At what strain along [001] under uniaxial stress is the Fermi velocity of TiCrN2 (P4/mmm) 5.852 ×10⁵ m/s, to within 0.010 ×10⁵ m/s? We find out with r2SCAN calculations in VASP. Runs are possible only at 0, +1.2, +2.4 and +3.6 %.

The first run, at 0 %, gives 6.002 ×10⁵ m/s.

The first run sits at an end of the available range, and its value is too high. This leaves settings on one side only. The next run uses +2.4 % and gives 5.848 ×10⁵ m/s.

The value falls within the tolerance. No further run is needed.